## Search over biaxial strain in the (001) plane for a chosen minimum direct gap of GeSnO4 (Cmmm)

This search looks for the biaxial strain in the (001) plane that brings the minimum direct gap of GeSnO4 (Cmmm) to 0.60 eV, to within 0.02 eV, using PBEsol+D3(BJ) calculations in SIESTA. Runs are available only at the following settings: -2, -1, 0, +1 and +2 %.

The search starts at 0 %, where the result is 0.49 eV. This is too low, and one run does not show which way to go. A second run at -2 % gives 0.71 eV. A straight line through the last two runs reaches the target at about -1.0 %. The nearest available setting is -1 %, which gives 0.59 eV. The target of 0.60 eV is met within the tolerance after three runs.